The task: find, among 9 crystals of space group P4/nmm that contain fluorine, one with a minimum direct gap of 1.1 eV, to within 0.2 eV. Each candidate is calculated separately with HSE06@PBE in GPAW 26.7.0. The crystal structures were relaxed beforehand with PBEsol.

Known in advance: the mean atomic mass of each candidate. Here it is:

| candidate | mean atomic mass (u) |
|---|---|
| BaAgTeF | 97.95 |
| LaSF | 63.32 |
| SrAgTeF | 85.52 |
| CaAgTeF | 73.64 |
| BaSrF4 | 50.16 |
| SrCdBiF | 107.00 |
| SrCdSbF | 85.20 |
| CaClF | 31.51 |
| BaCdBiF | 119.43 |

Earlier results for crystals of space group P4/nmm that contain fluorine give a useful rule. A higher mean atomic mass mostly comes with a smaller minimum direct gap. So the mean atomic mass guides the choice. We calculate SrAgTeF first. It gives 2.3 eV. Above the target. Next candidate: BaAgTeF, with a higher mean atomic mass of 97.95 u. Result: 2.6 eV. The result for BaAgTeF moved away from the target. This goes against the rule of thumb. So mean atomic mass is not all that counts. The search goes on. Since the result is too high, we choose a crystal with a higher mean atomic mass. This is SrCdBiF, at 107.00 u. Its result is 1.1 eV. So this is the crystal we were looking for.